The question to be answered is which of 9 crystals of four elements has a band gap of 2.40 eV, within 0.10 eV. The band gap is calculated for one candidate at a time with r2SCAN in the unnamed code.

For each candidate, the formation energy has been calculated previously. These values are collected in the table.

| candidate | formation energy (eV/atom) |
|---|---|
| PdRu3Si3Ge (Pm) | -0.5164 |
| KTiTlF6 (P3m1) | -3.2622 |
| ScZn3InO6 (R3m) | -2.1225 |
| Al3CoNiPt (P4mm) | -0.7208 |
| Y6AlGaN8 (C2/m) | -1.5535 |
| Ba2HfTiO6 (Fm-3m) | -3.5339 |
| LiZr2BiO6 (P4/mmm) | -2.6212 |
| TiNbAl5Mo (P4/mmm) | -0.3162 |
| Ge4SnTe2S3 (I4mm) | -0.0654 |

Among crystals of four elements, a higher formation energy has mostly been found to go with a smaller band gap. The choice of candidates is guided accordingly. For ScZn3InO6, taken first, the band gap comes out as 1.84 eV. As the result is too low, LiZr2BiO6 is taken next, its formation energy of -2.6212 eV/atom being lower. The calculation gives 2.33 eV. This result is within the tolerance of the target, so the search among the crystals is complete.